**Search for a specified minimum direct gap in sheets that contain tellurium**

Using PBE+D3(BJ) in GPAW 26.7.0, we calculate the minimum direct gap of 14 sheets that contain tellurium one by one until a value of 1.8 eV, within 0.1 eV, is found.

Values of mean nearest-neighbour distance for all candidates, known from earlier calculations, are collected in the table below.

| candidate | form | mean nearest-neighbour distance (Å) |
|---|---|---|
| ScInTe2S | single layer | 2.75 |
| Bi4Te5Se | single layer | 3.03 |
| BiAsTe2Se | 3 layers | 2.91 |
| Ga4TeSe2S | 2 layers | 2.46 |
| Ga2TeSe | parallel, Se over Te | 2.52 |
| AlGaTe2 | 2 layers | 2.58 |
| W3TeS5 | single layer | 2.44 |
| GaInTeSe | turned 180°, Te over a hollow | 2.64 |
| GaTlTeSe | single layer | 2.67 |
| GaInTe2 | parallel, Te over Ga | 2.69 |
| Ga5InTe6 | 2 layers | 2.59 |
| W2TeSe3 | single layer | 2.57 |
| BiSbTe2Se | parallel, Te over Te | 3.00 |
| SbAsTe2S | 3 layers | 2.83 |

The choice of candidates follows a trend from earlier results for sheets that contain tellurium: a larger mean nearest-neighbour distance mostly comes with a smaller minimum direct gap.

As the first candidate, Ga4TeSe2S has a minimum direct gap of 1.4 eV. Being below the target, the result calls for a smaller mean nearest-neighbour distance. The next candidate, W3TeS5 at 2.44 Å, gives 1.8 eV. The search is thus complete after two runs, with this crystal as the result.